**FeNiRu2 (C2/m): finding the biaxial strain in the (001) plane that gives a chosen density of states near the Fermi level**

The task is to find the biaxial strain in the (001) plane that gives FeNiRu2 (C2/m) a density of states near the Fermi level of 1.130 states/eV per atom, to within 0.005 states/eV per atom. The density of states near the Fermi level is calculated with PW91 in SIESTA. A separate relaxation with PBEsol supplied the crystal structures. Calculations can be run only at the settings -2.4, -1.2, 0, +1.2 and +2.4 %.

At 0 %, the calculation yields 1.119 states/eV per atom.

The result lies below the target. A single run cannot reveal the trend, so the next run is at +1.2 %. The value there is 1.146 states/eV per atom.

The search ends without a setting that meets the tolerance. The target of 1.130 states/eV per atom is bracketed by the results for 0 % and +1.2 %, which are neighbours. Of these, 0 % comes closest, with 1.119 states/eV per atom. Between the two results, a straight line meets the target near +0.5 %.